This section finds, by PBE calculations in FLEUR, the pressure at which the maximum atomic spin moment of Fe5Ni2Pt3 (P4/mmm) comes within 0.01 μB of 2.79 μB. The calculations used structures previously relaxed with PBEsol. Calculations are available only at 0, 2.5, 5 and 10 GPa.

The first run, at 0 GPa, gives 2.81 μB.

The value from the first run, taken at the outermost setting, was too high. This left one side of the range open, and 5 GPa was tried next, with the result 2.76 μB.

A straight line through the last two runs reaches the target at about 2.0 GPa. The nearest available setting is 2.5 GPa, which gives 2.79 μB.

This satisfies the tolerance for the target value 2.79 μB, and the search ends after three runs.